Sought: a crystal among 16 crystals of space group C2/m whose density is 6.288 g/cm³, within 0.300 g/cm³. The density is obtained with LDA in VASP, for one candidate at a time.

The mean atomic mass of each candidate is already known and is listed below.

| candidate | mean atomic mass (u) |
|---|---|
| CoNiSi4 | 38.33 |
| TiNbSi4 | 42.19 |
| ScAlO3 | 23.99 |
| NbMo7 | 95.57 |
| LaScO3 | 46.37 |
| RbYAl8 | 39.02 |
| CsRb4 | 94.96 |
| Bi | 208.98 |
| Sc2BN3 | 23.79 |
| Ba2LaTaO6 | 69.05 |
| AlGa2Ag3O6 | 48.84 |
| HfTiSi4 | 56.45 |
| BiP6 | 56.40 |
| AlInCu2O4 | 41.61 |
| As2Te3 | 106.53 |
| Sb4Te5Se | 120.40 |

In the earlier results for crystals of space group C2/m, the density was mostly higher for crystals whose mean atomic mass is higher. This trend guided the order in which candidates were examined.

For the first candidate, TiNbSi4, a value of 4.968 g/cm³ is found. With the result too low, Ba2LaTaO6 is taken next, as its mean atomic mass of 69.05 u is higher. It gives 7.403 g/cm³. A straight line through the last two results puts the target at a mean atomic mass of about 56.75 u. Of the remaining candidates, HfTiSi4 comes closest with 56.45 u, and it gives 6.377 g/cm³. The target 6.288 g/cm³ is thereby met, so this crystal was taken as the one looked for.